Finding the pressure that gives LaNi2Sn2 (I4/mmm) a chosen volume per atom

The volume per atom of LaNi2Sn2 (I4/mmm) is to be brought to 20.0 Å³, within 0.1 Å³, by choosing the pressure. r2SCAN calculations in VASP are used. Runs can be made at 0, 2, 4 and 8 GPa only.

The search starts at 0 GPa. This gives 20.8 Å³. The result so far was too high. Since pressure lowers the volume per atom, the next run used 4 GPa. It gave 20.0 Å³. This is within the tolerance, and the search ended.